The question is at which pressure the lattice parameter c of RuC3Br2O3 (C2/m) reaches 8.59 Å, within 0.04 Å. This can be answered with calculations using r2SCAN+D3(BJ)-ATM in the unnamed plane-wave code. Of all the settings one might want, only 0, 2, 4 and 8 GPa can actually be computed.

The first calculation is at 4 GPa and yields 8.81 Å.

The value so far is too high. Since pressure usually shortens the lattice parameters, the next setting to try is 8 GPa, which gives 8.58 Å.

That is within tolerance of the target, so the search stops here.